Finding the strain along [001] under uniaxial stress that gives NbTe4 (P4/mcc) a target mean nearest-neighbour distance

We want to find the strain along [001] under uniaxial stress at which NbTe4 (P4/mcc) has a mean nearest-neighbour distance of 2.875 Å, to within 0.001 Å, using TM in VASP. The settings open to us are 0, +0.75, +1.5 and +2.25 %, and no runs are possible in between.

The first run, at +1.5 %, gives 2.881 Å.

Our current value is too high. Physics points the way here: stretching a crystal usually moves its atoms apart. Following that, we moved to +0.75 % and obtained 2.878 Å.

Fitting a straight line through the two most recent results gives about 0.00 %, and the nearest setting, 0 %, yields 2.875 Å.

This meets the tolerance, and the search is finished.